## Crystals of space group Fm-3m that contain iodine: a search by maximum zone-centre phonon frequency without LO shift

Using PET-OMat-S in UPET 0.3.1, I calculate the maximum zone-centre phonon frequency without LO shift of 11 crystals of space group Fm-3m that contain iodine one by one until one comes to 135.8 cm⁻¹, within 3.0 cm⁻¹. For each candidate, the volume per atom is known from earlier work, and I collect the values in the following table.

```
candidate  volume per atom (Å³)
LiTl2SbI6                  41.7
K3ErI6                     51.1
Li2ScInI6                  46.6
Li2GaInI6                  42.1
K3LuI6                     50.4
Rb2TeI6                    47.3
Rb2WI6                     43.7
Li2AlInI6                  43.1
Li2LuInI6                  49.0
Cs2SnI6                    48.7
Na2PtI6                    39.0
```

Among crystals of space group Fm-3m that contain iodine, earlier results show that a larger volume per atom mostly comes with a lower maximum zone-centre phonon frequency without LO shift. So I use the volume per atom to decide which candidate to try.

I begin the search with LiTl2SbI6 and obtain 199.9 cm⁻¹. The result is above the target. I therefore choose K3LuI6, with a larger volume per atom of 50.4 Å³, and get 136.9 cm⁻¹. It matches the target of 135.8 cm⁻¹ within the tolerance, so this is the crystal I was looking for.